At which biaxial strain in the (001) plane does the mean nearest-neighbour distance of ZnPbP2 (I-42d) come to 2.447 Å, within 0.001 Å? This was determined from PBEsol calculations in the unnamed code. Only the settings 0, +1, +2 and +3 % are accessible in the present set of runs.

At 0 %, the initial calculation yields 2.424 Å. At this stage the result was too low. It is known that stretching a crystal usually moves its atoms apart, so +1 % was chosen next, giving 2.432 Å. From a straight line through the two most recent points, the target lies at roughly +2.9 %. At +3 %, the closest setting available, we obtain 2.448 Å. Since this result is within the tolerance, no further runs were needed. In total, the search took three runs.